# Search over biaxial strain in the (100) plane for the target Fermi velocity of TiAl (P4/mmm)

This entry tracks a search for the biaxial strain in the (100) plane that brings the Fermi velocity of TiAl (P4/mmm) to 3.84 ×10⁵ m/s, within 0.01 ×10⁵ m/s, using PBEsol calculations in Elk 10.4.9. Calculations are available only at the following settings: -2.4, -1.2, 0, +1.2 and +2.4 %.

Starting from 0 %, the first result is 3.75 ×10⁵ m/s.

The result lies below the target. To learn which way to move, a second run was made at −2.4 %, and it gives 3.84 ×10⁵ m/s.

The search is finished: the result lies within the tolerance, reached in two runs.